Finding the share of As replaced by P that gives GaInAs2 (Amm2) a chosen mean nearest-neighbour distance

The share of As replaced by P is varied until the mean nearest-neighbour distance of GaInAs2 (Amm2) comes to 2.390 Å, within 0.002 Å. The runs use PET-OMAD-S+D3(BJ) in UPET 0.3.1. The available settings are 0, 12.5, 62.5, 87.5 and 100 %, and no others can be run.

The first setting is 12.5 %, and it gives 2.464 Å. The result is too high, but a single run does not show the direction. The next run, at 87.5 %, gives 2.394 Å.

The direction was right, but the step was too short. Going further to 100 % gives 2.389 Å. This is within the tolerance, and the search ends after three runs.